The question is which of 10 crystals that contain tantalum has a Young's modulus of 201.74 GPa, within 10.00 GPa. We calculate the Young's modulus one candidate at a time, with PET-OMAD-S in UPET. Earlier calculations give the formation energy of each candidate, as listed below.

```
candidate  structure  formation energy (eV/atom)
Ta3Si2Ge4       C222                      -0.396
Ta2AsP          Imm2                      -0.809
Ta2Pt6Si         P-6                      -0.556
Ta2S5         I4/mmm                      -0.495
Ta2VSi6         C222                      -0.566
TaSi2         P6_222                      -0.582
TaNbAs2         R-3m                      -0.153
Ta5NbRu6        C2/m                      -0.289
Ta3B2         P4/mbm                      -0.725
HfTaC2         P-6m2                      -0.729
```

Among crystals that contain tantalum, a higher formation energy has mostly gone with a lower Young's modulus in earlier results. We use this to decide which candidate to try.

1. For Ta3B2, the first candidate, the Young's modulus is 403.70 GPa.
2. That is too high, so we turn to a crystal with a higher formation energy: Ta3Si2Ge4, whose formation energy is -0.396 eV/atom. It gives 278.84 GPa.
3. From a linear estimate based on the last two results, the target lies at a formation energy of about -0.193 eV/atom. The nearest remaining candidate, TaNbAs2 with -0.153 eV/atom, gives 103.98 GPa.
4. Treating the last two results as lying on a straight line, we expect the target near a formation energy of -0.289 eV/atom. We take Ta5NbRu6, whose formation energy of -0.289 eV/atom is closest, and get 200.96 GPa.

So this is the crystal in question, and no further candidates need to be checked.